Among 11 crystals of space group P-6m2, we seek one whose bulk modulus is 242.68 GPa, to within 10.00 GPa. Each candidate is calculated in turn with SevenNet-0, using SevenNet. Earlier calculations provide the mean nearest-neighbour distance for every candidate. These values are collected below.

| candidate | mean nearest-neighbour distance (Å) |
|---|---|
| Co6WMo | 2.49 |
| ZrVN2 | 2.16 |
| Zn2PBr | 2.54 |
| Al5CuAg | 2.71 |
| ZrMo3N4 | 2.17 |
| YAlNi4 | 2.50 |
| VCr2N3 | 2.05 |
| AlCo4Si | 2.33 |
| Nb2CO | 2.24 |
| Ta2SeC | 2.40 |
| NaLiHg | 3.05 |

Earlier results for crystals of space group P-6m2 show that those with a larger mean nearest-neighbour distance mostly have a lower bulk modulus. This guides the choice of the next candidate. For Al5CuAg, the first candidate, the bulk modulus is found to be 88.21 GPa. Too low a value calls for a smaller mean nearest-neighbour distance. The next candidate is AlCo4Si, at 2.33 Å, and it yields 188.82 GPa. The last two results suggest, on a straight line, a mean nearest-neighbour distance of about 2.13 Å. We therefore calculate ZrVN2, whose mean nearest-neighbour distance of 2.16 Å is the closest remaining, and obtain 270.52 GPa. From a linear estimate based on the last two results, the target should lie at a mean nearest-neighbour distance of about 2.22 Å. The nearest candidate left is Nb2CO (2.24 Å), which gives 243.41 GPa. The target is met by Nb2CO, at 243.41 GPa. In all, four runs were needed.